**Determination of the pressure at which SiC (wurtzite) attains a prescribed density**

Runs at different values of the pressure were performed with PBEsol in VASP 6.6.1 in order to bring the density of SiC (wurtzite) to 3.242 g/cm³, within 0.004 g/cm³. The settings accessible to the calculations are restricted to 0, 2, 4 and 6 GPa.

A first run at 0 GPa gives 3.214 g/cm³.

It is known that pressure raises the density. With the value so far too low, 4 GPa was therefore calculated next, giving 3.271 g/cm³.

Assuming a linear dependence between the last two points, the target would be reached at about 2.0 GPa. At 2 GPa, the nearest setting available, 3.243 g/cm³ is obtained.

This result meets the target within the tolerance. The search was accordingly concluded, three runs having been made in all.